Finding the biaxial strain in the (0001) plane that gives LaYAl2O6 (R32) a chosen volume per atom

We want to find the biaxial strain in the (0001) plane at which LaYAl2O6 (R32) has a volume per atom of 10.612 Å³, give or take 0.030 Å³. To do so, we run calculations with MACE-MPA-0 in MACE 0.3.16. It helps to keep in mind that the calculations cover just -2.4, -1.6, -0.8 and 0 %, and nothing beyond these settings.

The first run, at 0 %, gives 10.817 Å³. It is known that stretching a crystal usually gives it more volume. Because the result obtained so far is too high, the next run uses −0.8 %, and it yields 10.687 Å³. A straight line through the last two runs reaches the target at about −1.26 %. The nearest available setting is −1.6 %, which gives 10.559 Å³. No available setting hits the target. The neighbouring settings −1.6 % and −0.8 % bracket 10.612 Å³, yet both results miss it by more than the tolerance allows. The nearest is −1.6 %, which gives 10.559 Å³, and a linear estimate between them places the target at roughly −1.27 %.